For AlIr (CsCl type), the pressure was sought at which the density equals 14.431 g/cm³, within 0.040 g/cm³. The answer was obtained from revTPSS calculations in VASP. Calculations are restricted to the settings 0, 4, 8, 12 and 16 GPa, and no others can be run.

The first run, at 8 GPa, gave 14.035 g/cm³. So far the value is too low. The next setting, 12 GPa, was picked on the side indicated by the fact that pressure raises the density, and it gave 14.227 g/cm³.

From a straight line through the last two runs, the target is expected at about 16.2 GPa. The closest available setting is 16 GPa, and it gave 14.411 g/cm³. This agrees with the target of 14.431 g/cm³ within the tolerance. In total, three runs were made.